This search looks among 13 crystals of space group P4/nmm for one whose mean nearest-neighbour distance equals 1.29 Å, within 0.03 Å. Candidates are calculated one after the other with r2SCAN+D3(BJ) in VASP.

Each candidate's mean atomic mass is already known. The table below lists these values.

| candidate | mean atomic mass (u) |
|---|---|
| LiHO | 8.0 |
| LaIO | 93.9 |
| BiClO | 86.8 |
| Bi2Te2O | 137.8 |
| LiBeAs | 30.3 |
| BiBrO | 101.6 |
| MgSnO2 | 43.8 |
| CuSnO2 | 53.6 |
| BiIO | 117.3 |
| Ca2FeClO3 | 31.3 |
| SrPbBr4 | 102.4 |
| PbO | 111.6 |
| BaCuSF | 63.0 |

In earlier results for crystals of space group P4/nmm, the mean nearest-neighbour distance mostly rises with the mean atomic mass, so that a higher mean atomic mass goes with a larger mean nearest-neighbour distance. The candidates are chosen accordingly.

The first calculation is for LiBeAs. Its mean nearest-neighbour distance comes out as 2.41 Å.

The last result exceeds the target, so LiHO is calculated next, with a lower mean atomic mass of 8.0 u. It gives 1.29 Å.

This value matches 1.29 Å within the tolerance, so this crystal is the one that was looked for.